Search among crystals with the rock-salt structure for a target lattice parameter a

This page records a search among 14 crystals with the rock-salt structure for a lattice parameter a of 4.7646 Å, within 0.0700 Å. Each candidate is calculated in turn with MS2 in GPAW. The mean atomic mass is already known for each candidate and is listed below.

```
candidate  mean atomic mass (u)
ScN                        29.5
LiO                        11.5
YP                         59.9
TaC                        96.5
GaP                        50.3
ZnTe                       96.5
SrO                        51.8
KI                         83.0
PdTe                      117.0
LuN                        94.5
NiO                        37.3
CeS                        86.1
CaO                        28.0
GeTe                      100.1
```

The candidates were chosen with the help of a trend seen in earlier results for crystals with the rock-salt structure: where the mean atomic mass is higher, the lattice parameter a is mostly larger as well.

A first calculation for YP yields 5.6688 Å. The value lies above the target, and a candidate with a lower mean atomic mass is taken: CaO (28.0 u), which gives 4.8087 Å. The search is complete at this point. The crystal sought is this one, found after two runs.